Among crystals of space group I-42d: finding a crystal with a given electronic permittivity

The task was to find a crystal with an electronic permittivity of 4.60, within 0.20, among 8 crystals of space group I-42d. Calculations used r2SCAN in the unnamed code, one crystal after another.

The minimum direct gap of every candidate was already known from earlier calculations. Here they are.

\begin{tabular}{lr}
\hline
candidate & minimum direct gap (eV) \\
\hline
LiInSe2 & 2.1 \\
Al2GeSe & 1.7 \\
LiBS2 & 2.8 \\
MgSiAs2 & 1.5 \\
AlAgS2 & 2.5 \\
CdSiP2 & 1.6 \\
LiGaS2 & 3.6 \\
Si2GeN4 & 4.0 \\
\hline
\end{tabular}

Among crystals of space group I-42d, a larger minimum direct gap had mostly gone with a lower electronic permittivity in earlier results. We used this to choose.

First came CdSiP2. Its electronic permittivity was 9.61.

Above the target. A crystal with a larger minimum direct gap was needed. We took LiGaS2 (3.6 eV), which gave 4.57.

The crystal matched the target. We stopped here.